# Finding the strain along [111] under uniaxial stress at which ZnTe (zinc blende) reaches a target mean nearest-neighbour distance

The goal is a mean nearest-neighbour distance of 2.6613 Å for ZnTe (zinc blende), within 0.0006 Å, by adjusting the strain along [111] under uniaxial stress. The runs below were done with vdW-DF-C09 in SIESTA. Runs can be set up at 0, +1, +2 and +3 %, but not at any setting other than these.

Starting at 0 %, the calculation gives 2.6596 Å. So far the result is too low, and because stretching a crystal usually moves its atoms apart, the search moves to +1 %. That run gives 2.6627 Å. Between the neighbouring settings 0 % and +1 % the result passes through 2.6613 Å, but neither run lands within tolerance, so no setting qualifies. The nearest is +1 %, giving 2.6627 Å. A linear estimate between the two places the target near +0.5 %.